### Search of crystals that contain arsenic for a given band gap

Among 13 crystals that contain arsenic, one with a band gap of 1.353 eV, within 0.070 eV, is sought. Candidates are calculated one at a time with HSEsol in VASP 6.6.1. Before these calculations, each structure was relaxed with LDA.

The table gives the mean atomic mass, already known, for every candidate.

```json
[
  {"candidate": "GaInAsP (P3m1)", "mean atomic mass (u)": 72.6},
  {"candidate": "GaInAsN (P3m1)", "mean atomic mass (u)": 68.4},
  {"candidate": "Li2Zn2AsP (P-4m2)", "mean atomic mass (u)": 41.8},
  {"candidate": "Li4Zn4As3P (P-43m)", "mean atomic mass (u)": 45.4},
  {"candidate": "GaInBiAs (P3m1)", "mean atomic mass (u)": 117.1},
  {"candidate": "Ba2TaAsO6 (Fm-3m)", "mean atomic mass (u)": 62.7},
  {"candidate": "GaInSbAs (P3m1)", "mean atomic mass (u)": 95.3},
  {"candidate": "In4As3P (P-43m)", "mean atomic mass (u)": 89.4},
  {"candidate": "GaIn3As4 (P-43m)", "mean atomic mass (u)": 89.2},
  {"candidate": "LiZnAs (half-Heusler)", "mean atomic mass (u)": 49.1},
  {"candidate": "Ga2AsP (P3m1)", "mean atomic mass (u)": 61.3},
  {"candidate": "In3Sb2As (I-4m2)", "mean atomic mass (u)": 110.5},
  {"candidate": "Al3Ga3Sb5As (P3m1)", "mean atomic mass (u)": 81.2}
]
```

Among crystals that contain arsenic, those with a higher mean atomic mass have mostly had a smaller band gap in earlier results, and the choice of candidates follows this.

For GaInAsN, the first candidate, the band gap is 0.000 eV.

This is too low, so a crystal with a lower mean atomic mass comes next: Li2Zn2AsP, with 41.8 u. It gives 1.378 eV.

Li2Zn2AsP gives 1.378 eV, which meets the target of 1.353 eV, after two runs.